Calculations with VASP 6.6.1 at the r2SCAN level are employed to determine the pressure at which the lattice parameter c of HfWN2 (P-6m2) equals 5.752 Å within 0.003 Å. In practice this question can only be addressed at 0, 2, 4 and 8 GPa, since these are the only settings at which runs are possible.

The opening run is made at 0 GPa and returns 5.765 Å. The result so far was too high, and since pressure usually shortens the lattice parameters, the next run used 4 GPa, which gave 5.736 Å. The last two results, joined by a straight line, point to a setting of about 1.8 GPa. The nearest one, 2 GPa, gives 5.751 Å. As this result falls within the tolerance around the target of 5.752 Å, the search stopped at this point.